At which strain along [100] under uniaxial stress does the mean nearest-neighbour distance of Zn6Ni5Au (Pmmm) reach 2.5119 Å, within 0.0006 Å? Calculations with PBEsol in the unnamed code are used to answer this question. Within this study, a crystal can be computed at -1, -0.5, 0, +0.5 and +1 % only.

The search begins at +1 %, where the result is 2.5146 Å.

It is well established that stretching a crystal usually moves its atoms apart. As the current result was too high, the setting +0.5 % was the sensible next choice, and it returned 2.5115 Å.

The value is acceptably close to 2.5119 Å, and no further runs are required.

Interpolation suggests that the precise value of 2.5119 Å lies at around +0.565 %.